**Crystals of space group I4/mmm that contain carbon: screening by Debye temperature**

The aim is to find, among 11 crystals of space group I4/mmm that contain carbon, one with a Debye temperature of 575.55 K (tolerance 20.00 K). Candidates are calculated one by one using PBEsol in the unnamed code. The mean atomic mass of each candidate is already known and is listed below.

<table>
<tr><th>candidate</th><th>mean atomic mass (u)</th></tr>
<tr><td>Nb3CN2</td><td>53</td></tr>
<tr><td>Hf2TaC3</td><td>96</td></tr>
<tr><td>Ti4CN3</td><td>31</td></tr>
<tr><td>YAg2B2C</td><td>56</td></tr>
<tr><td>Hf4CN3</td><td>96</td></tr>
<tr><td>C</td><td>12</td></tr>
<tr><td>ZrV2C3</td><td>38</td></tr>
<tr><td>Nb2MoCN2</td><td>54</td></tr>
<tr><td>Hf2TiC3</td><td>73</td></tr>
<tr><td>Zr3C2N</td><td>52</td></tr>
<tr><td>Zr4CN3</td><td>52</td></tr>
</table>

Earlier results for crystals of space group I4/mmm that contain carbon show that those with a higher mean atomic mass mostly have a lower Debye temperature, and this guided the choice of candidates. Hf2TiC3 is calculated first and gives 608.47 K. As the result exceeds the target, the next candidate has a higher mean atomic mass. Hf2TaC3 (96 u) yields 579.96 K. This crystal is therefore the one sought, and the search ends here.